For a set of 11 crystals of space group P6_3/mmc, a candidate with a band gap of 3.710 eV, within 0.100 eV, was sought. The calculations were performed with SIESTA and vdW-DF-C09, one candidate at a time.

Earlier calculations provide the volume per atom for every candidate. These values are given below.

| candidate | volume per atom (Å³) |
|---|---|
| LiInO2 | 13.89 |
| LiAlO2 | 10.00 |
| GaSe | 24.43 |
| NbSe2 | 21.90 |
| Ge | 23.69 |
| ZnAg3 | 15.86 |
| BP | 15.84 |
| InAg2 | 18.69 |
| WS2 | 17.44 |
| Li3Bi | 21.25 |
| LiGaO2 | 11.08 |

For crystals of space group P6_3/mmc, earlier results indicate that the band gap is mostly smaller when the volume per atom is larger. This relation was applied in selecting the candidates. The first candidate was GaSe, for which a band gap of 0.772 eV was obtained. This result is too low, so a crystal with a smaller volume per atom was chosen next: LiInO2, whose volume per atom is 13.89 Å³. It gave 1.756 eV. Since the value fell short of the target, LiAlO2, with a smaller volume per atom of 10.00 Å³, was calculated next, yielding 3.745 eV. This crystal matches the target of 3.710 eV within the tolerance and was accordingly taken as the result of the search.